At which pressure does RuMoTe2Se2 (P2/m) attain a lattice parameter c of 6.408 Å (tolerance 0.003 Å)? This is addressed with PBE calculations performed in GPAW 26.7.0. Calculations are available only at the following settings: 0, 1, 2 and 4 GPa.

The search starts at 0 GPa, giving 6.468 Å. The current value is too high. Since pressure usually shortens the lattice parameters, the next run uses 2 GPa and gives 6.437 Å. A linear fit to the two most recent results places the target near 3.9 GPa. At 4 GPa, the nearest setting available, the result is 6.408 Å. This meets the target of 6.408 Å within tolerance, and the search stops.